Task: find the biaxial strain in the (001) plane at which SiC (zinc blende) has an in-plane stress of -4.152 GPa ± 0.800 GPa, using Tersoff in LAMMPS 22 Jul 2025. You can run the calculation at -2, -1, +1 and +2 %, but at no other setting.

Starting point: -2 %, giving -8.803 GPa. So far the result is too low, and more stretching needs more tensile stress. The search therefore moves to +1 % and obtains 4.090 GPa. A straight line through the last two results points to roughly -0.9 %. We take -1 %, the nearest setting available, and get -4.299 GPa. The result is close enough to -4.152 GPa, and the search ends here.

The table lists all runs described above in the order in which they were made.

```
strain (%)	in-plane stress (GPa)
-2	-8.803
1	4.090
-1	-4.299
```